Crystals of three elements: search for a prescribed effective electron mass

Among 10 crystals of three elements, which one has an effective electron mass of 0.326 mₑ, to within 0.010 mₑ? Candidates are calculated one after the other with LDA in SIESTA.

Values of the minimum direct gap from earlier calculations are available for each candidate and are shown in the table below.

```
candidate	structure	minimum direct gap (eV)
LiAgCl2	R-3m	3.108
Si3GeO8	Cmmm	3.795
ZrGe3O8	P-4m2	1.138
CuAgBr2	P3m1	0.680
AlGaO3	Cm	3.499
Cd4TeS3	Cm	0.424
Ba3SeS2	P-3m1	2.151
HgSO4	F-43m	2.423
HfSnO3	R-3	2.930
Al2CS	I-42d	1.529
```

Earlier results for crystals of three elements show that those with a larger minimum direct gap mostly have a larger effective electron mass. This relation is used to guide the choice of candidates. The first calculation is carried out for Si3GeO8 and yields an effective electron mass of 0.494 mₑ. This is too high, so a crystal with a smaller minimum direct gap is chosen next: HfSnO3, with a minimum direct gap of 2.930 eV. It gives 0.982 mₑ. Against the expected trend, HfSnO3 lies further from the target than before. The minimum direct gap evidently does not determine the result alone, and the search proceeds. As the result is too high, a candidate with a smaller minimum direct gap is taken next. For Cd4TeS3 (0.424 eV), the calculation gives 0.090 mₑ. A linear estimate from the two most recent results puts the target near a minimum direct gap of 1.087 eV. The nearest remaining candidate is ZrGe3O8 (1.138 eV), which yields 0.231 mₑ. On a linear estimate from the last two results, the target corresponds to a minimum direct gap of about 1.619 eV. The candidate nearest to this is Al2CS, at 1.529 eV, and the calculation gives 0.320 mₑ. The value agrees with the target of 0.326 mₑ within the tolerance, so this crystal is the one being looked for.